The task: find the biaxial strain in the (001) plane that gives WP2 (Cmc2_1) a volume per atom of 15.4 Å³, within 0.1 Å³. We use PBE in VASP. Only the settings -2.4, -1.2, 0, +1.2 and +2.4 % are available for a run, and the search stays within them.

At 0 %, the first calculation yields 14.9 Å³.

The current result is too low. Since stretching a crystal usually gives it more volume, the next run moves to +2.4 %, which gives 15.4 Å³.

This meets the target of 15.4 Å³ within the tolerance, after two runs in total.